For AlSb (R-3m), the pressure is sought at which the density comes to 5.937 g/cm³, within 0.020 g/cm³. Each run is a calculation with r2SCAN in VASP 6.6.1. The set of settings at which calculations were possible is limited to 0, 2, 4 and 6 GPa.

A first run is made at 0 GPa, giving 5.470 g/cm³. The value obtained so far is too low. Since pressure raises the density, the next run uses 2 GPa, which gives 5.647 g/cm³. On a linear estimate from the last two points, the target should be reached at roughly 5.3 GPa. At 6 GPa, the nearest setting available, the calculation gives 5.949 g/cm³. The result is therefore within the tolerance, and the search concludes.